Finding the strain along [0001] under uniaxial stress that gives Mo2N (R-3m) the wanted volume per atom

For Mo2N (R-3m), we look for the strain along [0001] under uniaxial stress at which the volume per atom comes to 11.78 Å³, allowing 0.01 Å³ either way. We use PBEsol in Quantum ESPRESSO for each calculation. Only the settings -0.75, 0, +0.75 and +1.5 % can be used for the runs, so we have to pick from this list.

At 0 %, the first calculation gives 11.72 Å³. The current result is too low. We can use what we know, namely that stretching a crystal usually gives it more volume, to pick +1.5 % as the next setting. It gives 11.78 Å³. Good, that lies within the tolerance of the target value. The search ends here.